# Matching a target formation energy within crystals that contain lead

Which of 11 crystals that contain lead reaches a formation energy of -0.4759 eV/atom, within 0.0900 eV/atom? r2SCAN calculations in VASP test one candidate at a time.

Earlier calculations already provide the mean nearest-neighbour distances of the candidates, shown here:

| candidate | structure | mean nearest-neighbour distance (Å) |
|---|---|---|
| ZnCd3PbTe4Se | C222 | 2.7428 |
| Cd3Pb3SeS5 | P3m1 | 2.6631 |
| Ga2CdPbAs4 | I-42m | 2.5322 |
| Ge3PbO8 | C2/m | 1.9134 |
| SrTa2PbO6 | P4/mmm | 2.1837 |
| Pb2SO | Pmma | 2.6913 |
| Mg4PbSe2S3 | I4mm | 2.5878 |
| NbAlPb2O6 | Pmm2 | 2.0318 |
| Ca3Hf3Pb2C2 | P-4m2 | 2.5099 |
| Al2Pb | CdI2 type | 2.9197 |
| SrPt2PbO6 | P-6m2 | 2.1718 |

Earlier results for crystals that contain lead show that a larger mean nearest-neighbour distance mostly goes with a higher formation energy, which guides the choice.

1. First up is Ge3PbO8, at -1.5759 eV/atom.
2. To go up, the next choice is SrPt2PbO6, whose mean nearest-neighbour distance of 2.1718 Å is larger. It gives -1.1983 eV/atom.
3. Linear estimate: a mean nearest-neighbour distance of about 2.6662 Å. Nearest remaining candidate Cd3Pb3SeS5 (2.6631 Å), result -0.6101 eV/atom.
4. A straight line through the two latest results reaches the target at a mean nearest-neighbour distance of about 2.7752 Å. Next is ZnCd3PbTe4Se, the closest left at 2.7428 Å, giving -0.4952 eV/atom.

This crystal is the one the search was looking for.